Which of 12 crystals that contain boron has a maximum zone-centre phonon frequency without LO shift of 691 cm⁻¹, within 10 cm⁻¹? The maximum zone-centre phonon frequency without LO shift is calculated for one candidate at a time, with MACE-MPA-0 in MACE. The volume per atom of each candidate, known from earlier calculations, is listed in the following table.

```
candidate  structure  volume per atom (Å³)
MnFeB2        P2_1/m                  7.80
AlGa2BSb4         Pm                 26.75
InBP2          P-4m2                 17.99
Ta6WB7          C2/m                 11.97
B3SbP4         P-4m2                 14.90
RbMgBO3     P6_3/mmc                 12.05
CoNiB2        P2_1/m                  7.90
ScVIr6B        F-43m                 14.01
AlInBAs3        P3m1                 22.32
Nb2BO           R-3m                 11.79
Al3BP2N2       P-4m2                 13.10
Ni6Sn2B        P-62m                 12.58
```

In the earlier results for crystals that contain boron, the maximum zone-centre phonon frequency without LO shift was mostly lower for crystals whose volume per atom is larger. This trend guided the order in which candidates were examined. Ni6Sn2B is calculated first. A maximum zone-centre phonon frequency without LO shift of 494 cm⁻¹ is obtained. A crystal with a smaller volume per atom is required, as the last value is too low. MnFeB2, whose volume per atom is 7.80 Å³, yields 722 cm⁻¹. A straight line through the last two results puts the target at a volume per atom of about 8.45 Å³. Of the remaining candidates, CoNiB2 comes closest with 7.90 Å³, and it gives 692 cm⁻¹. The target 691 cm⁻¹ is thereby met, so this crystal was taken as the one looked for.